**Which of the crystals of space group P4/mmm that contain sulfur has the wanted mean nearest-neighbour distance**

Search among 10 crystals of space group P4/mmm that contain sulfur for one with a mean nearest-neighbour distance of 2.913 Å, with a tolerance of 0.030 Å. The mean nearest-neighbour distance of each candidate is calculated in turn, with PBEsol in SIESTA 5.4.2.

The mean atomic mass of each candidate is already known and is listed below.

```
candidate  mean atomic mass (u)
ZnPbSeS                    95.9
CaRuSO2                    41.0
LaYS2                      73.0
Cd2Hg2SO3                  88.3
InTlSeS                   107.6
Cd2TeS                     96.1
SrRuSO2                    50.5
CdPbSeS                   107.7
Mg2TeS                     52.1
MgSnS2                     51.8
```

Earlier results for crystals of space group P4/mmm that contain sulfur show that those with a higher mean atomic mass mostly have a larger mean nearest-neighbour distance. This guides the choice among the candidates.

The search starts with ZnPbSeS, whose mean nearest-neighbour distance comes out at 2.814 Å.

Since this falls short, a candidate with a higher mean atomic mass is chosen: InTlSeS (107.6 u), which returns 2.899 Å.

This is the crystal we were looking for, so the search stops here.